For LiAg3O2 (Ibam), we look for the biaxial strain in the (001) plane that brings the density to 7.147 g/cm³, allowing a tolerance of 0.010 g/cm³. Each run is a PBEsol calculation in VASP. Only the following settings can be computed: 0, +0.75, +1.5 and +2.25 %.

The first run, at 0 %, gives 7.361 g/cm³.

The result is too high. Physics helps with the next choice here: stretching a crystal usually lowers its density. Following this, we move to +0.75 %, which gives 7.289 g/cm³.

A straight line through the last two runs reaches the target at about +2.23 %. The nearest setting available is +2.25 %, which gives 7.143 g/cm³.

That lies close enough to the target of 7.147 g/cm³, and the search is complete after three runs.